At what pressure is the volume per atom of ZrTa3Nb4N8 (P3m1) equal to 10.67 Å³, within 0.02 Å³? We answer with MACE-MPA-0 runs in MACE. The available settings are limited to 0, 3, 6, 9 and 12 GPa.

At 0 GPa, the first run gives 10.96 Å³. The value is too high. We know that pressure lowers the volume per atom, so 3 GPa is the setting to try, and it yields 10.86 Å³.

A straight line through the last two runs reaches the target at about 8.7 GPa. The nearest available setting is 9 GPa, which gives 10.68 Å³. This matches 10.67 Å³ within the tolerance, which ends the search.